**Search over pressure for a set band gap in La2TiPbO6 (R-3)**

This entry looks for the pressure at which La2TiPbO6 (R-3) has a band gap of 2.08 eV, within 0.01 eV. The runs use PBE in CP2K 2026.2. Runs are available only at 0, 1.5, 3 and 4.5 GPa.

Starting at 0 GPa gives a value of 2.18 eV. The search began at the end of the range. That first value was too high. So the remaining settings all lie on one side. Next comes 3 GPa, which gives 2.07 eV. This lies close enough to the target of 2.08 eV. The search stops after two runs.